Which of 8 films that contain gallium has an ionisation energy of 4.899 eV, within 0.030 eV, was determined by calculating the ionisation energy of the candidates one by one with PBE in GPAW 26.7.0. Values of the mean nearest-neighbour distance are available from earlier calculations for all candidates and are collected in the following table.

```
candidate            crystal structure                     film  mean nearest-neighbour distance (Å)
V4GaS8(001)                      F-43m                    4.9 Å                                2.301
GaInSbAs(100)                     Pmm2                    6.6 Å                                2.645
GaInAs2(010)                        Cm                   10.5 Å                                2.534
AlGa3Bi2As2(010)                    Cm                    8.6 Å                                2.559
Li5Ga5Te8Se2(11-20)                  –  11 Å, Se at the surface                                2.534
GaSb(001)                         Pa-3                    7.5 Å                                2.659
AlGa2SbAs2(100)                  I-4m2                    4.2 Å                                2.473
Ga2InBiAs2(11-20)                 P3m1                    8.6 Å                                2.591
```

For films that contain gallium, earlier results indicate that the ionisation energy is mostly lower when the mean nearest-neighbour distance is larger. This relation was applied in selecting the candidates.

1. A value of 4.537 eV was obtained for the first candidate, Ga2InBiAs2(11-20).
2. This result is too low, so a crystal with a smaller mean nearest-neighbour distance was chosen next: AlGa2SbAs2(100), whose mean nearest-neighbour distance is 2.473 Å. It gave 4.970 eV.
3. This result is too high, so a crystal with a larger mean nearest-neighbour distance was chosen next: GaInAs2(010), whose mean nearest-neighbour distance is 2.534 Å. It gave 4.891 eV.

This crystal matches the target of 4.899 eV within the tolerance and was accordingly taken as the result of the search.